**Searching sheets that contain sulfur for a chosen electron affinity**

The task is to find which of 8 sheets that contain sulfur has an electron affinity of 5.1 eV, within 0.1 eV. We shall calculate the electron affinity with PBE in CP2K 2026.2, taking one candidate after another. A separate method, r2SCAN+D3(BJ), was used to relax the crystal structures before these calculations were run. Earlier calculations give the band gap for every candidate, as shown here.

| candidate | form | band gap (eV) |
|---|---|---|
| WMoSe2S2 | 2 layers | 1.298 |
| Hf2TiS6 | 2 layers | 0.630 |
| WMoS4 | single layer | 1.714 |
| HfSn3S8 | single layer | 0.834 |
| HfSeS | single layer | 0.935 |
| Hf3Se5S | 2 layers | 0.764 |
| W2MoS6 | single layer | 1.658 |
| HfTiS4 | 2 layers | 0.527 |

In earlier results for sheets that contain sulfur, the band gap and the electron affinity mostly move in opposite directions, with a larger band gap going with a smaller electron affinity. This tells us which candidate to pick.

The search starts with Hf2TiS6, for which we obtain 5.7 eV. The result is above the target, so the next candidate should have a larger band gap. We choose HfSeS, with 0.935 eV, and get 5.1 eV. That falls within the tolerance, so the search among the crystals is complete.